At which pressure does the maximum zone-centre phonon frequency without LO shift of WMo2C3 (P-6m2) come to 754.03 cm⁻¹, within 1.00 cm⁻¹? This is answered with calculations using PET-OMAD-S in UPET 0.3.1. The choice is limited to 0, 3, 6 and 9 GPa, because runs were possible only at these settings.

At 0 GPa, the first calculation gives 723.80 cm⁻¹. With the first run at the limit of the range and its value too low, only the settings on the far side were left to try. 6 GPa came next and gave 743.73 cm⁻¹. The last two runs give a linear estimate of about 9.1 GPa. The nearest setting to this is 9 GPa, where the result is 753.55 cm⁻¹. The result lies close enough to 754.03 cm⁻¹ to count as a match, and the search stopped here.

All of these runs are collected in the following table in the order they were carried out.

```
pressure (GPa)	max. phonon at Γ, no LO shift (cm⁻¹)
0	723.80
6	743.73
9	753.55
```